You want to know what share of In replaced by Al brings the volume per atom of In3SbAs2 (I-4m2) to 29.299 Å³, give or take 0.300 Å³. I find out with PBEsol in VASP 6.6.1. The available runs cover 0, 16.7, 66.7, 83.3 and 100 %, with nothing in between.

The first result, at 83.3 %, is 25.781 Å³. That is too low, and one run does not tell me which way to go, so I make a second run at 100 %. It gives 24.943 Å³.

From the last two runs, a linear estimate gives about 13 %. The nearest available setting is 16.7 %, and there I get 29.259 Å³. This lies within the tolerance, so I stop the search.

I put all the runs described so far into the following table, in the order I made them.

<table>
<tr><th>share replaced (%)</th><th>volume per atom (Å³)</th></tr>
<tr><td>83.3</td><td>25.781</td></tr>
<tr><td>100</td><td>24.943</td></tr>
<tr><td>16.7</td><td>29.259</td></tr>
</table>